Locating a desired band gap among crystals that contain gallium

Here the aim was a band gap of 2.775 eV, within 0.100 eV, among 10 crystals that contain gallium. Each candidate was calculated in turn at the r2SCAN level in VASP. All calculations were performed on structures relaxed beforehand with PBEsol.

For every candidate, the mean atomic mass is available beforehand, as listed below.

```
candidate             mean atomic mass (u)
Zr2GaTlO6 (Amm2)                        55
Ga2Au (antifluorite)                   112
AlGaAu (P4mm)                           98
Sc3AlGa2N6 (Cm)                         32
Al4Ga4SbP7 (Pm)                         45
Ga6Se7 (P2_1/m)                         75
Ga5In2P7 (R3m)                          57
SrLaGa8 (C2/m)                          78
AlGa4InAs6 (Cm)                         73
ScGa2InO6 (P-3m1)                       40
```

For crystals that contain gallium, earlier results indicate that the band gap is mostly smaller where the mean atomic mass is higher. This served as a guide in the search.

1. The first candidate, Ga2Au, gives a band gap of 0.000 eV.
2. Next, Ga5In2P7 was chosen for its lower mean atomic mass of 57 u, since the previous value was too low. It yields 1.392 eV.
3. Being too low, the value calls for a lower mean atomic mass. For Sc3AlGa2N6, with 32 u, the result is 3.193 eV.
4. From the last two results, a straight line meets the target at a mean atomic mass of roughly 38 u. Among those left, ScGa2InO6 is nearest with 40 u, and its result is 2.742 eV.

No other candidates were needed, because this crystal meets the target of 2.775 eV within the tolerance.